Adjusting share of W replaced by Sn to reach a target density in WSeS (P-6m2)

We want the share of W replaced by Sn at which WSeS (P-6m2) has a density of 5.2 g/cm³, with a tolerance of 0.1 g/cm³. Each run is an rVV10 calculation in the unnamed code. Runs can be done at 0, 25, 50, 75 and 100 %, and at no other setting.

We start at 0 %. The result is 8.2 g/cm³. The result of the first run, made at the edge of the range of settings, was above the target. This leaves settings on one side only. Of these, 50 % is run next, with the result 6.5 g/cm³. Continuing in the same direction, we run at 75 %. The result is 5.8 g/cm³. The linear estimate from the last two runs is about 96 %. At 100 %, the nearest available setting, the result is 5.2 g/cm³. This lies within the tolerance around the target, and the search is complete after four runs.